## Searching crystals that contain tantalum for a target formation energy

This search covered 12 crystals that contain tantalum and sought a formation energy of -0.46 eV/atom, within 0.10 eV/atom. Each candidate was calculated individually with MACE-MPA-0 using MACE.

For all candidates, the mean atomic mass was available beforehand and is listed below.

```
candidate               mean atomic mass (u)
TaNb3B3C (R3m)                          63.0
TaVN2 (P4/mmm)                          65.0
TaCoRu2 (P4/mmm)                       110.5
Ba4TaNbAl2O12 (I4/mmm)                  53.5
LiTaGeO5 (C2/c)                         42.6
TiTaCu2 (Heusler)                       89.0
TaNb3Sb2As2 (Cm)                       106.6
Ba2TaBiO6 (P2_1/c)                      76.1
HfTa3Al2C2 (P3m1)                       99.9
TaNbAsP (Pmn2_1)                        94.9
ScTaCO (P-6m2)                          63.5
TiTaN2 (Imm2)                           64.2
```

Earlier results for crystals that contain tantalum showed that those with a higher mean atomic mass mostly had a higher formation energy. This trend guided the choice of candidates.

1. We began with Ba4TaNbAl2O12, which gave -3.02 eV/atom.
2. Since the value fell short of the target, the next candidate was chosen with a higher mean atomic mass. The calculation for TaCoRu2 (110.5 u) yielded -0.19 eV/atom.
3. A linear estimate based on the last two results gave a mean atomic mass of about 105.1 u. The candidate TaNb3Sb2As2, with 106.6 u, was closest and resulted in -0.34 eV/atom.
4. To lower the result, we selected HfTa3Al2C2, whose mean atomic mass of 99.9 u was lower, and obtained -0.60 eV/atom.

The search terminated after four runs without identifying the wanted crystal. Its mean atomic mass was constrained by the results and the guiding rule to lie between 99.9 u and 106.6 u, yet the untried candidates all lay outside this range. The result closest to it was -0.34 eV/atom, obtained for TaNb3Sb2As2.